The question is which biaxial strain in the (001) plane brings the mean nearest-neighbour distance of GaIn3As4 (P-43m) to 2.550 Å, within 0.002 Å. Each run uses PBE+D3 in VASP 6.6.1. Available settings for runs: -1.5, 0, +1.5 and +3 %, and none in between.

Starting at 0 % gives 2.561 Å. It is known that stretching a crystal usually moves its atoms apart. With the current value too high, the next setting is −1.5 %, giving 2.549 Å. That is close enough to 2.550 Å, within tolerance, so no further run is made. Interpolating between runs puts exactly 2.550 Å at about −1.38 %.